Runs with PBE in Quantum ESPRESSO are used to pin down the biaxial strain in the (0001) plane at which the strain normal to the plane of Hg2AsF (P-6m2) equals -0.58 %, to within 0.07 %. We can run at -1.5, -0.75, +0.75 and +1.5 % and at no other settings.

The first run, at +0.75 %, gives -0.32 %. Because a crystal that is stretched in a plane usually gets thinner across it, and the current value is too high, +1.5 % is the setting to try next. It gives -0.62 %. This meets the target of -0.58 % to within the tolerance, and the search ends.